At what strain along [001] under uniaxial stress does the volume per atom of Ta10Si3Ge3 (Fmm2) come to 16.694 Å³, within 0.010 Å³? Calculations with PET-OMat-S in UPET 0.3.1 answer this. The available settings are limited to 0, +1, +2 and +3 %.

We start at 0 % and get 16.448 Å³.

Our current value is too low, and stretching a crystal usually gives it more volume. The search therefore moves to +1 %, which gives 16.526 Å³.

From a straight line through the previous two runs, the estimate is about +3.2 %. The next run is at +3 %, as near to it as we can get, giving 16.695 Å³.

The result falls within the tolerance, so the search is finished after three runs.